To find which of 9 tin-doped crystals reaches a maximum gap near the Fermi level of 1.573 eV, to within 0.100 eV, the candidates go through PBE calculations in VASP 6.6.1 one at a time. The table shows the change in volume per atom for every candidate, taken from earlier calculations.

```
candidate,crystal structure,defect,change in volume (%)
AlBO3,R-3c,"Sn-doped, cell of 40 atoms",5.626
MgZnO2,P3m1,"Sn-doped, cell of 36 atoms",2.394
GaP,zinc blende,"Sn-doped, cell of 32 atoms",2.386
LaScAlBiO6,R3,"Sn-doped, cell of 40 atoms",3.114
SiO2,P4_2/mnm,"Sn-doped, cell of 48 atoms",3.356
MgSiO3,R32,"Sn-doped, cell of 40 atoms",3.729
ScAl2InN4,I-4,"Sn-doped, cell of 32 atoms",0.793
Al5SbAs4,I-4,"Sn-doped, cell of 40 atoms",0.217
LaYAl2O6,R32,"Sn-doped, cell of 40 atoms",4.573
```

A pattern from earlier results for tin-doped crystals helps here: those whose change in volume per atom is larger mostly have a maximum gap near the Fermi level that is larger.

First up is Sn-doped SiO2, which gives 4.369 eV. Since the result is too high, the search turns to Sn-doped Al5SbAs4, whose change in volume per atom is smaller at 0.217 %. Its result is 1.249 eV. The last two results, taken along a straight line, suggest a change in volume per atom of about 0.543 %. Among the remaining candidates, Sn-doped ScAl2InN4 with 0.793 % lies closest. Its result is 2.116 eV. Across three runs, the results and the guiding rule narrowed the likely change in volume per atom of the wanted crystal to between 0.217 % and 0.793 %. Yet the list of untried candidates holds none in that range. The search therefore closes with Sn-doped Al5SbAs4 as the closest result, at 1.249 eV.